Finding which of the crystals of space group R-3m that contain rhodium reach a wanted Fermi velocity

The aim is to find which of 9 crystals of space group R-3m that contain rhodium has a Fermi velocity of 3.6 ×10⁵ m/s, within 0.1 ×10⁵ m/s. The Fermi velocity is calculated for one candidate at a time, with PBE in Quantum ESPRESSO.

The table below gives the known mean atomic mass for every candidate.

| candidate | mean atomic mass (u) |
|---|---|
| Co2PtRh | 104.0 |
| RhRu3 | 101.5 |
| TiAl2Rh | 51.2 |
| Co2RhIr | 103.2 |
| Cu3Rh | 73.4 |
| CoRh | 80.9 |
| PtRh | 149.0 |
| Co3Rh | 69.9 |
| Co2NiRh | 69.9 |

The choice of candidates rests on earlier results for crystals of space group R-3m that contain rhodium. In these, the Fermi velocity is mostly higher where the mean atomic mass is higher. Co3Rh is calculated first. The result is 3.0 ×10⁵ m/s. Since the result is too low, CoRh is chosen next for its higher mean atomic mass of 80.9 u. It yields 3.5 ×10⁵ m/s. With this result, the target of 3.6 ×10⁵ m/s is met within the tolerance. The crystal sought has thus been found.